A chosen electron affinity sought among films with (11-20) faces

Calculations with PBE in Quantum ESPRESSO were used to find, among 13 films with (11-20) faces, one whose electron affinity is 3.140 eV, within 0.100 eV. One candidate was calculated at a time.

For each candidate the band gap was known beforehand from earlier calculations, as shown in the following table.

| candidate | crystal structure | film | band gap (eV) |
|---|---|---|---|
| Ba2SO(11-20) | P3m1 | 9.2 Å | 2.1 |
| GaInBi2(11-20) | P3m1 | 4.7 Å | 1.1 |
| Ga4As3P(11-20) | R3m | 4.0 Å | 1.6 |
| AlGaIn2Sb4(11-20) | R3m | 9.1 Å | 0.8 |
| Cs2PtI3Cl3(11-20) | R3m | 16.1 Å | 1.2 |
| Al2In3As4P(11-20) | R3m | 8.4 Å | 1.2 |
| SrHfCO(11-20) | R3m | 3.4 Å | 0.6 |
| SiGe(11-20) | wurtzite | 7.9 Å, H-capped | 1.7 |
| SiPbC2(11-20) | P6_3mc | 3.4 Å | 0.5 |
| CsGeCl3(11-20) | R3m | 7.7 Å | 3.2 |
| K3BrCl2(11-20) | P-6m2 | 4.5 Å | 4.6 |
| LiCl(11-20) | wurtzite | 7.9 Å | 5.9 |
| HfSiC2(11-20) | R3m | 8.3 Å | 0.7 |

For films with (11-20) faces, a larger band gap has been found in earlier results to go mostly with a smaller electron affinity. The choice was guided by this. The first candidate taken was Cs2PtI3Cl3(11-20), and its electron affinity came out as 4.787 eV. The result exceeded the target, and K3BrCl2(11-20), whose band gap was 4.6 eV, was chosen for its larger band gap. It gave 1.812 eV. A linear estimate from the last two results places the target at a band gap of about 3.1 eV. The nearest remaining candidate is CsGeCl3(11-20), at 3.2 eV, which gave 2.721 eV. By a linear estimate through the last two results, the target lies at a band gap of about 2.6 eV. Among the remaining candidates, Ba2SO(11-20) is closest, at 2.1 eV, and gave 1.752 eV. For Ba2SO(11-20), the result went the wrong way, which shows that the band gap does not decide everything. The search was continued from there. To bring the result up, Ga4As3P(11-20) was taken next, as its band gap of 1.6 eV is smaller. It gave 3.687 eV. The last two results, joined by a straight line, reach the target at a band gap of about 1.7 eV. The candidate nearest to this, SiGe(11-20) (1.7 eV), gave 3.110 eV. The search ended with SiGe(11-20): its value of 3.110 eV meets the target, after six runs.